**Search among crystals of space group F-43m for a target formation energy**

Which of 10 crystals of space group F-43m has a formation energy of -1.623 eV/atom, within 0.070 eV/atom? Candidates are calculated one by one, using PBE+U in VASP 6.6.1.

For guidance, the mean atomic mass of each candidate, already known, is tabulated below.

| candidate | mean atomic mass (u) |
|---|---|
| ZnCr4CoO8 | 32.9 |
| Gd4ZnPt | 148.2 |
| Eu4InCo | 130.3 |
| ZnFe4CoO8 | 34.0 |
| Eu3Ho5Cd2Rh2 | 142.6 |
| ZnCr4CuO8 | 33.2 |
| Ni6SbPO12 | 34.8 |
| Mn4FeCoO8 | 33.0 |
| Mn4CoHgO8 | 43.4 |
| EuEr4Rh6Sn18 | 123.3 |

In crystals of space group F-43m, earlier calculations show the formation energy tending to be higher when the mean atomic mass is higher. Candidates are chosen with this in mind.

We began with Eu3Ho5Cd2Rh2, which gives -0.338 eV/atom.

The value exceeds the target. We therefore moved to Mn4CoHgO8, whose mean atomic mass is lower at 43.4 u, and obtained -1.650 eV/atom.

This crystal fits the target, and the search stops here.